We look for the biaxial strain in the (100) plane that brings the strain normal to the plane of Al2Ga2InSb5 (Imm2) to 1.4 %, allowing a deviation of 0.1 %. Each run uses PBEsol in VASP 6.6.1. Keep in mind that the crystal can be computed at -2, -1, +1 and +2 % only.

We start at +1 %. The result is -0.6 %.

The value so far is too low. Since a crystal that is stretched in a plane usually gets thinner across it, the next setting to try is -1 %, which gives 0.7 %.

A straight line through the last two runs reaches the target at about -2.1 %. The nearest available setting is -2 %, which gives 1.4 %.

No more runs are needed, since this result is within the tolerance of the target.